Problem: at which thickness of a film with (11-20) faces does the minimum direct gap of AlGaPN (P3m1) reach 1.21 eV, within 0.03 eV? Calculations with RPBE in SIESTA answer this. The crystal structures had been relaxed with PBE beforehand. Only the following settings are available for calculation: 5.3, 7.1, 8.9 and 10.6 Å.

First run: 5.3 Å, result 1.28 eV. The first run lies at a limit of the range, and its result is too high. Only one direction is left. The run at 7.1 Å gives 1.20 eV. The tolerance is met, so no further run is needed.